Problem: find one of 11 molybdenum vacancies with a defect formation energy of 6.623 eV, allowing 0.100 eV. Calculations use rev-vdW-DF2 in VASP 6.6.1, one candidate at a time. For each candidate, the outward shift of the neighbours from earlier calculations is:

```
candidate   crystal structure                                                defect  mean outward shift of neighbours (Å)
Mo2Se3S                  Imm2   Mo vacancy (next to 4 S and 2 Se), cell of 23 atoms                                 0.004
ReMo3S8                  Pmm2            Mo vacancy (site 3 of 3), cell of 23 atoms                                -0.031
Mo2Te3S                  P3m1   Mo vacancy (next to 3 S and 3 Te), cell of 23 atoms                                -0.025
Mo4Te6SeS                P3m1            Mo vacancy (site 2 of 4), cell of 35 atoms                                -0.088
WMo2Se2S4                P3m1            Mo vacancy (next to 6 S), cell of 35 atoms                                 0.009
WMoTe4                   Pmma                          Mo vacancy, cell of 23 atoms                                -0.085
W2Mo2Te7Se               P3m1            Mo vacancy (site 2 of 2), cell of 35 atoms                                -0.087
WMoTe2SeS                P3m1  Mo vacancy (next to 3 Se and 3 Te), cell of 35 atoms                                -0.041
MoTeSe                 P6_3mc                          Mo vacancy, cell of 23 atoms                                -0.068
WMoSe4                  P-6m2                          Mo vacancy, cell of 23 atoms                                -0.056
WMo3Te4S4                  Pm            Mo vacancy (site 3 of 3), cell of 23 atoms                                -0.063
```

In earlier results for molybdenum vacancies, crystals with a larger outward shift of the neighbours mostly have a higher defect formation energy. This rule, which applies to molybdenum vacancies, directs the search. A first calculation, for the Mo vacancy in MoTeSe, yields a defect formation energy of 3.675 eV. The result is below target, so a larger outward shift of the neighbours is called for. The Mo vacancy in WMo2Se2S4 has 0.009 Å and comes out at 6.612 eV. Since this agrees with the target 6.623 eV, the crystal sought has been found.